### Finding the biaxial strain in the (11-20) plane that gives AuSn (NiAs type) the wanted Fermi velocity

This page tracks a search: what biaxial strain in the (11-20) plane brings the Fermi velocity of AuSn (NiAs type) to 11.24 ×10⁵ m/s, to within 0.02 ×10⁵ m/s? The calculations use PBEsol in the unnamed plane-wave code. We pick the answer from 0, +1, +2 and +3 %, because those are the only settings we can run.

The first run, at +3 %, gives 11.07 ×10⁵ m/s. We begin at the edge of the range and get a value that is too low. This leaves one direction open, so we continue with +1 % and obtain 11.34 ×10⁵ m/s.

The linear estimate from the last two runs points to about +1.7 %, so we run the nearest setting, +2 %, and get 11.24 ×10⁵ m/s. This meets the target of 11.24 ×10⁵ m/s within the tolerance, which ends the search after three runs.